The band gap of Ge (P6_3/mmc) depends on the thickness of a hydrogen-capped film with (10-10) faces. Runs with HSE06 in the unnamed code are used to find where it comes to 1.210 eV, within 0.060 eV. All calculations start from structures that had been relaxed with r2SCAN. Runs can only be done at 3.5, 6.9, 10.4 and 13.9 Å. Nothing in between is available.

The first run, at 10.4 Å, gives 1.387 eV.
The first value lies above the target. Which way to move is not yet known, so a second run follows at 13.9 Å, with 1.237 eV.
The target of 1.210 eV is met within the tolerance, and the search finishes after two runs.